## Searching films that contain magnesium for a target maximum atomic spin moment

Among 11 films that contain magnesium, we want one whose maximum atomic spin moment comes to 1.5 μB, within 0.1 μB. Calculations run one candidate at a time with PBEsol in the unnamed plane-wave code.

We already have the mean nearest-neighbour distance for all candidates from earlier calculations. Here they are:

\begin{tabular}{lrrr}
\hline
candidate & crystal structure & film & mean nearest-neighbour distance (Å) \\
\hline
Mg3CuO4(110) & – & 12 Å, Cu at the surface & 2.05 \\
MgZn2CuO4(110) & – & 8 Å, Mg at the surface & 1.93 \\
MgMnGe(100) & P4/nmm & 7.7 Å & 2.52 \\
MgMnMo2N4(11-20) & P-3m1 & 4.3 Å & 1.97 \\
MgZnCuO3(11-20) & P3m1 & 4.8 Å & 1.87 \\
Mg3Fe3Br2F10(100) & – & 10 Å, Br at the surface & 2.07 \\
GdMgGa(10-10) & P-62m & 6.3 Å & 2.82 \\
Mg4NiO5(100) & C2/m & 17.1 Å & 2.03 \\
TmMg3(111) & Cu3Au type & 5.4 Å & 3.21 \\
MgVO3(110) & Cmcm & 18.6 Å & 1.80 \\
Mg9Zn4Cu2O15(100) & – & 13 Å, Cu at the surface & 2.02 \\
\hline
\end{tabular}

Among films that contain magnesium, a larger mean nearest-neighbour distance has mostly gone with a larger maximum atomic spin moment in earlier results. We use that to guide the choice.

Our first calculation is for Mg9Zn4Cu2O15(100) and gives 0.4 μB. Below the target. Mg3Fe3Br2F10(100) has a larger mean nearest-neighbour distance, 2.07 Å, and gives 3.4 μB. The result is too high, so the next mean nearest-neighbour distance should be smaller. Mg4NiO5(100) has 2.03 Å. It gives 1.5 μB. That matches the target of 1.5 μB, and the search ends after three runs.